We search for the strain along [100] under uniaxial stress that brings the band gap of Ga5As3P2 (Cm) to 1.53 eV, within 0.02 eV, using HSE06@PBE calculations in GPAW. The calculations use structures relaxed with PBEsol. Only the settings 0, +1.5, +3 and +4.5 % are accessible to the calculations.

Starting at 0 %, the result is 1.81 eV.

With the value of the first run too high at the extreme setting, the search can proceed in one direction only. It continues with +1.5 %, giving 1.67 eV.

By linear estimate from the last two runs, the target lies at about +3.0 %. The run at +3 %, the nearest setting available, gives 1.52 eV.

This is within tolerance of the target, 1.53 eV, and the search ends after three runs.